Screening films with (100) faces that contain oxygen for a chosen electron affinity

Goal: among 14 films with (100) faces that contain oxygen, find one whose electron affinity is 4.39 eV within 0.20 eV. Calculations use PBE in Quantum ESPRESSO 7.5, one crystal at a time.

Here is the band gap of each candidate, taken from earlier calculations.

```
candidate	crystal structure	film	band gap (eV)
LaVO4(100)	I4_1/amd	11.3 Å	2.862
LiMnAsO4(100)	I-4	7.5 Å	1.647
ZnSiO3(100)	C2/m	17.8 Å	1.373
GeSnO4(100)	Pmn2_1	9.3 Å	0.396
WO3(100)	P4/ncc	8.0 Å	1.889
InBiO3(100)	Pnma	9.1 Å	1.854
NaTaO3(100)	Cmcm	7.2 Å	3.965
TiSnO4(100)	Cmmm	10.0 Å	1.020
Al2O3(100)	Pbcn	7.1 Å	3.957
ZrO2(100)	P4_2/nmc	9.0 Å	2.883
MgSiO3(100)	C2/m	5.2 Å	2.860
TeO3(100)	Pnma	13.2 Å	0.395
ZrTiO4(100)	I-4m2	7.8 Å	2.960
Ta2O5(100)	Pmmn	9.7 Å	2.338
```

Among films with (100) faces that contain oxygen, band gap and electron affinity mostly move in opposite directions: a larger band gap tends to mean a smaller electron affinity. This guides our choice.

1. The search begins with Al2O3(100). The result is 2.13 eV.
2. Since the result is too low, the next candidate has a smaller band gap: Ta2O5(100), at 2.338 eV, giving 3.80 eV.
3. A straight line through the last two results puts the target at a band gap of about 1.766 eV. Of the remaining crystals, InBiO3(100) comes nearest (1.854 eV). It gives 3.93 eV.
4. Too low. Next is LiMnAsO4(100), whose band gap is smaller, at 1.647 eV. The result is 4.42 eV.

This crystal fits, and the search is done after four runs.